This search goes through 13 crystals that contain zirconium looking for a maximum zone-centre phonon frequency without LO shift of 576.08 cm⁻¹ within 20.00 cm⁻¹. The maximum zone-centre phonon frequency without LO shift of each candidate comes from a separate SevenNet-l3i5 calculation in SevenNet. From earlier calculations, the mean nearest-neighbour distance of every candidate is already known:

| candidate | structure | mean nearest-neighbour distance (Å) |
|---|---|---|
| ZrSnPb2O6 | Cm | 2.13 |
| ZrCr2N3 | Immm | 2.07 |
| ZrHfO4 | Cmmm | 2.10 |
| CaZrO3 | P4mm | 2.11 |
| CaSc2ZrO6 | R3 | 2.10 |
| Zr4TiO10 | Immm | 2.17 |
| ZrAl6W | C2/m | 2.70 |
| ZrHfPb2O6 | R3m | 2.13 |
| BaZrAg2Te4 | Cmm2 | 2.84 |
| Ce3ZrO8 | C2/m | 2.29 |
| Zr6NiGe2 | P-62m | 2.77 |
| ZrTi4N5 | Immm | 2.13 |
| ZrSnPb2O6 | R3m | 2.15 |

The search draws on a trend seen in earlier results for crystals that contain zirconium: a larger mean nearest-neighbour distance mostly comes with a lower maximum zone-centre phonon frequency without LO shift.

1. The first candidate is ZrAl6W, and its maximum zone-centre phonon frequency without LO shift comes out at 327.57 cm⁻¹.
2. Since we fell short, the next choice is Ce3ZrO8, with a smaller mean nearest-neighbour distance of 2.29 Å. Its result is 563.96 cm⁻¹.

This crystal meets the target within the tolerance. The search took two runs in total.